We want to find the pressure at which AgCl (rock salt) has a density of 6.29 g/cm³, to within 0.03 g/cm³. The calculations use PET-OMAD-S in UPET 0.3.1. Keep in mind that the runs are limited to 0, 2, 4 and 6 GPa.

Starting at 0 GPa, we obtain 5.89 g/cm³.

The current value is too low. From physics, pressure raises the density, so the search moves on to 2 GPa. The result is 6.10 g/cm³.

A straight line through the last two runs reaches the target at about 3.8 GPa. The nearest available setting is 4 GPa, and it gives 6.28 g/cm³.

This is within the tolerance, and no further runs are needed.